There are 15 candidates, all of them crystals of space group P3m1 that contain nitrogen. We want one with an effective electron mass of 0.32 mₑ, accurate to 0.02 mₑ. The calculations use r2SCAN, run in GPAW 26.7.0. The crystal structures were relaxed beforehand with PBEsol.

For each candidate, the minimum direct gap is known from earlier work. We list them here.

```
candidate  minimum direct gap (eV)
AlBAsN                        0.80
ScAlInN3                      2.73
YScAlN3                       1.93
ScAl2InN4                     2.13
ScIn2N3                       1.05
YScGaN3                       2.23
YGa4BN6                       2.16
InBN2                         1.09
AlGa2N3                       2.97
ScGaN2                        2.81
YAlN2                         2.95
InAlN2                        1.37
YScN2                         2.20
AlBN2                         5.56
ScInN2                        1.83
```

We can use a trend found in earlier results for crystals of space group P3m1 that contain nitrogen. In these crystals, the effective electron mass is mostly larger where the minimum direct gap is larger. That guides our choice.

1. A first calculation for InAlN2 yields an effective electron mass of 0.17 mₑ.
2. This is too low. So we choose a crystal with a larger minimum direct gap: YScGaN3, with 2.23 eV. It gives 0.38 mₑ.
3. A linear estimate from the last two results suggests a minimum direct gap of about 1.98 eV. Among those left, YScAlN3 is nearest, at 1.93 eV. Its result is 0.31 mₑ.

The result for YScAlN3, 0.31 mₑ, meets the target of 0.32 mₑ. The search took three runs.